The question is which of 11 crystals that contain nitrogen has an elastic constant C13 of 41.20 GPa, within 5.00 GPa. The elastic constant C13 is calculated with PET-OMat-S in UPET, one candidate at a time. Below is the volume per atom of each candidate, taken from earlier calculations.

| candidate | structure | volume per atom (Å³) |
|---|---|---|
| Hf3Si3N8 | R-3m | 10.97 |
| InN | wurtzite | 16.09 |
| VW2N3 | P-6m2 | 9.84 |
| Al2In3P4N | R3m | 22.00 |
| HfNiN2 | I4_1/amd | 10.56 |
| YScN2 | P4/mmm | 13.23 |
| Al5GaN6 | P-6m2 | 10.21 |
| AlIn2N3 | P-3m1 | 11.49 |
| TiCrWN3 | P-3m1 | 9.55 |
| ZrSi2N3 | P-3m1 | 9.47 |
| YSc3AlN5 | R3m | 11.54 |

Earlier results for crystals that contain nitrogen show that those with a larger volume per atom mostly have a lower elastic constant C13. I used this to choose the candidates.

Hf3Si3N8 comes first. The calculation gives 122.13 GPa. The value is too high, so a larger volume per atom is needed. InN, at 16.09 Å³, gives 76.81 GPa. Since the value is too high, the next choice is Al2In3P4N, whose volume per atom is larger at 22.00 Å³. The result is 41.59 GPa. That meets the target of 41.20 GPa, and the search stops after three runs.